I look for the biaxial strain in the (100) plane at which the volume per atom of TaMo3TeS7 (Cm) comes to 18.01 Å³, within 0.02 Å³, using PBE+D3(BJ) in VASP. I can give results for -1.5, -1, -0.5 and 0 % only, since these are the settings at which runs are possible.

I start at 0 %, which gives 18.45 Å³.

The value so far is too high. Since stretching a crystal usually gives it more volume, I moved to -0.5 %, which gave 18.30 Å³.

A linear estimate gives about -1.47 %. The nearest setting to that is -1.5 %, where the result is 18.00 Å³.

With this, the search is done. The result is within the tolerance, and it took three runs.